Using SevenNet-l3i5 in SevenNet 0.13.0, we vary the biaxial strain in the (0001) plane for Ge3Sn (P-3m1) until its mean nearest-neighbour distance comes to 2.5404 Å, within 0.0004 Å. Runs are possible only at the following settings: -1.6, -0.8, 0, +0.8 and +1.6 %.

Our first run is at -1.6 %. It yields 2.5390 Å. The current result is too low. We know that stretching a crystal usually moves its atoms apart, so we move to -0.8 %, and the value there is 2.5405 Å. That is close enough to the target of 2.5404 Å, and the search stops. Between the runs, exactly 2.5404 Å is reached at about -0.853 %, by interpolation.